The strain normal to the plane of ZnCdTe2 (P3m1) is to be brought to 0.59 %, within 0.06 %, by varying the biaxial strain in the (0001) plane. Each run is a PBE calculation in GPAW 26.7.0. The accessible settings are limited to -1, -0.5, +0.5 and +1 %.

At +0.5 % the first run gives -0.30 %. So far the value is too low, and a crystal that is stretched in a plane usually gets thinner across it. Hence the next run uses -0.5 %. Result: 0.30 %. A straight line through the last two runs reaches the target at about -0.98 %. The nearest available setting is -1 %, which gives 0.61 %. The target 0.59 % is met within the tolerance, and the search ends.

In order, the runs were as follows.

<table>
<tr><th>strain (%)</th><th>normal strain (%)</th></tr>
<tr><td>0.5</td><td>-0.30</td></tr>
<tr><td>-0.5</td><td>0.30</td></tr>
<tr><td>-1</td><td>0.61</td></tr>
</table>